Calculations with PBE in VASP 6.6.1 determine the density of 12 crystals of space group Cmmm, one at a time, until one comes to 1.7 g/cm³, within 0.3 g/cm³.

Below, each candidate is listed with its known mean atomic mass.

| candidate | mean atomic mass (u) |
|---|---|
| Si3Ge | 39.22 |
| BaZr2O5 | 49.97 |
| WSi3C2 | 48.69 |
| LiH5 | 2.00 |
| ZrB2 | 37.61 |
| Lu | 174.97 |
| Li2AlO | 14.22 |
| H | 1.01 |
| NaCl | 29.22 |
| WC4 | 46.38 |
| CaYB2 | 37.65 |
| BiN | 111.49 |

Earlier data on crystals of space group Cmmm show that the density is mostly higher where the mean atomic mass is higher. This holds for crystals of space group Cmmm and directs the search.

The first candidate is WC4, with a density of 6.9 g/cm³. The result exceeds the target. H, whose mean atomic mass is lower at 1.01 u, follows and gives 0.1 g/cm³. The last two results, joined by a straight line, point to a mean atomic mass of about 11.69 u. Li2AlO, at 14.22 u, is the closest left and gives 1.6 g/cm³. This is the crystal that was looked for, and the search ends.